## Adjustment of strain along [010] under uniaxial stress to obtain a given transverse strain in BiBr3 (P2_1/c)

The aim is to find the strain along [010] under uniaxial stress for which BiBr3 (P2_1/c) has a transverse strain of 0.25 %, to within 0.03 %. Calculations with PET-OMat-S+D3(BJ), carried out in UPET 0.3.1, serve this purpose. Only the settings -1, -0.5, +0.5 and +1 % are accessible to calculation.

An initial calculation at +1 % yields -0.27 %.

It is known that a crystal that is stretched in one direction usually shrinks across it. As the value at this stage is too low, the search proceeds to +0.5 %, which gives -0.14 %.

Drawing a straight line through the two most recent runs gives an estimate of about -1.00 %. Of the available settings, -1 % lies nearest, and the run there gives 0.25 %.

With this result the target of 0.25 % is met within the tolerance, and the search is complete.

All of the runs are collected below, in the sequence in which they were made.

| strain (%) | transverse strain (%) |
|---|---|
| 1 | -0.27 |
| 0.5 | -0.14 |
| -1 | 0.25 |